**Dependence of the transverse strain of GeSb2Te3Se (R3m) on strain along [0001] under uniaxial stress**

At which strain along [0001] under uniaxial stress does GeSb2Te3Se (R3m) attain a transverse strain of -0.35 %, within 0.07 %? The question was addressed by a series of PBEsol calculations in VASP 6.6.1. Of all conceivable settings, runs are possible only at -2.4, -1.2, +1.2 and +2.4 %.

An initial calculation at -2.4 % resulted in 0.79 %. Because a crystal that is stretched in one direction usually shrinks across it, a result that is too high indicates on which side the next setting lies. -1.2 % was therefore run, giving 0.37 %.

From a straight line through the last two points, the target is expected at approximately +0.9 %, so the nearest available setting, +1.2 %, was used next, giving -0.34 %. The required value of -0.35 % is reproduced within the tolerance. No further settings were tried.